Aim of this series: the share of S replaced by Te giving Zn5CdSe3S3 (Cm) a volume per atom of 23.6 Å³ within 0.2 Å³, found from runs with Stillinger-Weber in LAMMPS. The runs were limited to 0, 33.3, 66.7 and 100 %. No other settings were possible.

The series began at 66.7 %, with a result of 25.0 Å³. Since the value was too high and one run gave no direction, the next run was placed at 100 %. Result: 26.4 Å³. A linear estimate placed the target at about 33 %. The run was made at 33.3 % instead, as the nearest possible setting, and gave 23.6 Å³. The search ended here, since the result was inside the tolerance. Total: three runs.